Crystals of space group R3m that contain oxygen: selection by band gap

Question: which of 15 crystals of space group R3m that contain oxygen has a band gap of 3.49 eV, within 0.10 eV? The band gap is calculated with r2SCAN in the unnamed code, one candidate at a time.

Earlier calculations give the following values of the formation energy for the candidates.

```
candidate,formation energy (eV/atom)
ZnAlInO4,-2.2900
RbLiTaNbO6,-2.7519
Zn3GaInO6,-1.7885
Si3GeO8,-2.6417
ZnO,-1.6311
GaInGeO4,-1.5354
ZrHf2SnO8,-3.1753
VGa3O7,-2.1993
ZnAlTlO4,-1.8733
CuAg3SO,-0.1997
TiSiO4,-3.0812
CaZn3O4,-1.8953
ScZnTlO4,-2.0550
Sc2O3,-3.7242
CsKNb2O6,-2.6436
```

Earlier results for crystals of space group R3m that contain oxygen show that those with a higher formation energy mostly have a smaller band gap. This guides the choice of candidates. The search begins with GaInGeO4, for which the calculated band gap is 1.57 eV. The value is below the target. The next candidate, RbLiTaNbO6, has a lower formation energy (-2.7519 eV/atom) and gives 3.02 eV. By a linear estimate, the target corresponds to a formation energy of roughly -3.1462 eV/atom. Of those left, ZrHf2SnO8, at -3.1753 eV/atom, is the closest and yields 3.42 eV. This crystal satisfies the tolerance for the target value 3.49 eV, which ends the search after three runs.